At which share of Ni replaced by Cu does NiS (NiAs type) reach a distance to the site's neighbours of 2.4757 Å, within 0.0030 Å? We settle this with PET-MAD-S 1.6 calculations done in UPET. The available settings are 0, 5.56, 8.33 and 16.67 %, and any answer must come from this list.

The first run, at 8.33 %, gives 2.4873 Å. That is too high, and one run does not tell us which way to go, so we made a second run at 5.56 %. It gives 2.4751 Å. That meets the target of 2.4757 Å within the tolerance, which ends the search after two runs. An interpolation between the runs puts the exact value of 2.4757 Å at about 5.70 %.